We searched for the pressure that brings the lattice parameter c of In5Sb2As2P (R3m) to 54.757 Å within 0.040 Å, using PBE in VASP 6.6.1. No setting other than 0, 0.5, 1 and 2 GPa can be run.

At 0 GPa, the starting value is 54.864 Å. The value so far is too high. Since pressure usually shortens the lattice parameters, the next setting is 0.5 GPa, which gives 54.673 Å. No setting meets the target. 0 GPa and 0.5 GPa are neighbouring settings whose results bracket 54.757 Å, but neither is within tolerance. The closest is 0.5 GPa, with 54.673 Å, and a straight line between the two reaches the target at about 0.28 GPa.